The aim was to find the pressure that brings the density of Ru (hcp) to 12.75 g/cm³, within 0.01 g/cm³. The calculations used PBEsol in VASP 6.6.1. Calculations are available only at 0, 2, 4 and 8 GPa.

At 0 GPa, the first calculation gave 12.61 g/cm³. So far the result is too low. It is known that pressure raises the density. The search therefore moves to 2 GPa. There the value is 12.68 g/cm³. From the last two runs, a linear estimate puts the target at about 4.0 GPa. The run at the nearest setting, 4 GPa, yielded 12.75 g/cm³. This meets the tolerance. In total, the search required three runs.